Among 12 crystals of three elements, one with a mean nearest-neighbour distance of 2.57 Å (within 0.04 Å) is sought. Candidates are calculated one after the other with r2SCAN in GPAW. For each candidate, the mean atomic mass is already available:

```
candidate         structure  mean atomic mass (u)
Ga5InAs6               P3m1                  76.1
HfSi3S8                C2/m                  43.3
Ti3Nb2Cu5              P3m1                  64.7
TaAlFe2             Heusler                  79.9
SiGe2Sn               I-42d                  73.0
B3AsN2                 P3m1                  22.6
HfTaSi               P3_212                 129.2
PbZrO3     cubic perovskite                  69.3
GaInTe3            P6_3/mmc                 113.5
SiGe3O8                P2/m                  31.2
AgNbO3     cubic perovskite                  49.8
Si3Ge2Sn               P3m1                  58.0
```

Since earlier results for crystals of three elements show that a larger mean nearest-neighbour distance is mostly found together with a higher mean atomic mass, the candidates were chosen accordingly.

The search begins with Si3Ge2Sn. Its mean nearest-neighbour distance comes out as 2.41 Å.

To bring the result up, SiGe2Sn was tried, having a higher mean atomic mass of 73.0 u. It gives 2.47 Å.

Too low a value is obtained, so the search moves to a higher mean atomic mass. TaAlFe2, at 79.9 u, gives 2.55 Å.

This is therefore the crystal that was being looked for, with the target of 2.57 Å met within tolerance.